At which pressure does the density of TaVO5 (Pm) reach 6.75 g/cm³, to within 0.04 g/cm³? Calculations with PBE in VASP 6.6.1 are used to find out. Calculations can be run only at the following settings: 0, 5, 10, 15 and 20 GPa.

The search starts at 0 GPa. The result there is 5.73 g/cm³.

As things stand the result is too low. We know that pressure raises the density, and this points towards 10 GPa. That setting gives 6.41 g/cm³.

From the last two runs, a linear estimate places the target near 15.0 GPa. The run at 15 GPa, the nearest available, yields 6.66 g/cm³.

Moving in the same direction, since the last step did not go far enough, we try 20 GPa and obtain 6.87 g/cm³.

The search ends without a setting that fits. Between 15 GPa and 20 GPa, which sit next to each other among the available settings, the results bracket 6.75 g/cm³ but both miss the tolerance. The nearer one is 15 GPa, giving 6.66 g/cm³, and a straight-line estimate places the target at about 17.1 GPa.